Among 17 crystals of space group R3m, we look for one with a volume per atom of 14.9 Å³ within 0.8 Å³, calculating the volume per atom with PBE in Quantum ESPRESSO for one candidate at a time.

Each candidate comes with a known mean atomic mass, collected in the table below.

```
candidate,mean atomic mass (u)
Ge3C,57.5
AlInAs2,72.9
In5As3P2,86.1
InAlN2,42.5
ZnCd4Te3S2,96.2
KLaBr2Cl2,68.1
AlGa2InSb4,96.0
Si3Ge5Sn2,68.5
Cs2HfI3Cl3,103.5
Zn4GeO5,41.4
Cu3TeS3Cl,56.2
SiSn3,96.1
InBSbP,69.6
Pb4TeSeS2,137.4
Ti2Cu2Ag,66.1
GaBAs2,57.6
ZrNbSiC,56.1
```

For crystals of space group R3m, earlier results link a higher mean atomic mass to a mostly larger volume per atom, and the search relies on this link.

Our first calculation, for Pb4TeSeS2, gives a volume per atom of 29.7 Å³. We continue with AlGa2InSb4, whose mean atomic mass is lower at 96.0 u, because the last result is too high. This yields 31.7 Å³. Contrary to the rule of thumb, AlGa2InSb4 takes the result further from the target, which shows that the mean atomic mass is not all that counts. To bring the result down, we take a crystal with a lower mean atomic mass, namely Zn4GeO5 at 41.4 u. Its result is 13.1 Å³. Drawing a straight line through the two latest results, we expect the target at a mean atomic mass of about 46.7 u. We take InAlN2, at 42.5 u the closest left, and obtain 13.3 Å³. Since the result is too low, the next candidate has a higher mean atomic mass. We choose ZrNbSiC (56.1 u) and obtain 15.2 Å³. This crystal is the one the search looks for, so it ends here.